Picking out one of the crystals that contain gallium by its minimum direct gap

Goal: find a crystal among 11 crystals that contain gallium with a minimum direct gap of 1.41 eV ± 0.08 eV. Each candidate gets its own PBE+D3(BJ) run in SIESTA 5.4.2. All structures come from an earlier relaxation with PBEsol. The mean atomic mass is already known for each candidate:

```
candidate    structure  mean atomic mass (u)
Al2GaIn2As5        R3m                    73
Ga3InN4          P-4m2                    48
Al2GaInO6           Pm                    33
AlGa3In2As6         Cm                    76
GaAuS3              Cc                    73
Al3GaO6            R-3                    25
Ga2O3             C2/m                    37
GaAlAs2           P3m1                    62
Al2GaAs3         I-4m2                    58
Al2GaInS6           Pm                    43
ZnGa2S4          I-42m                    48
```

Among crystals that contain gallium, a higher mean atomic mass has mostly gone with a smaller minimum direct gap in earlier results, so the search uses that as a guide.

GaAuS3 goes first and comes out at 0.35 eV. The result is below the target, so the next candidate should have a lower mean atomic mass. Al2GaAs3 has 58 u and comes out at 1.42 eV. This result fits, so this crystal is the answer and the search ends.